The search covers 12 crystals of four elements, looking for one with a bulk modulus of 41.18 GPa, within 2.00 GPa. Each candidate is calculated separately with LDA in CP2K. Each candidate's mean nearest-neighbour distance has been calculated before. The values are as follows.

```
candidate           mean nearest-neighbour distance (Å)
Rb2Ca2SbAs (P4mm)                                  3.15
GeBiSbTe4 (R3m)                                    2.99
AlGaIn2Sb4 (P-4m2)                                 2.68
Zn2GePbP4 (I-4)                                    2.35
AlGaSbAs (Pmm2)                                    2.51
Al2InAs2P (I-4m2)                                  2.44
Sc2GaInS6 (Cm)                                     2.38
GaInSeS (P6_3mc)                                   2.48
SnPb2Te2S (P-3m1)                                  3.02
Ga4Te2SeS (P3m1)                                   2.47
Al3GaSb2As2 (Cmm2)                                 2.51
BiSbTeSe2 (P2/m)                                   2.89
```

The search is guided by earlier results for crystals of four elements, in which a larger mean nearest-neighbour distance usually came with a lower bulk modulus.

We begin with Sc2GaInS6. Its bulk modulus comes out as 57.01 GPa. The value is above the target, so the next choice is AlGaIn2Sb4, with a larger mean nearest-neighbour distance of 2.68 Å, and it gives 51.20 GPa. That is too high, so the next candidate should have a larger mean nearest-neighbour distance: GeBiSbTe4, at 2.99 Å. It gives 42.58 GPa. That is close enough to the target to end the search, after three runs, with this crystal.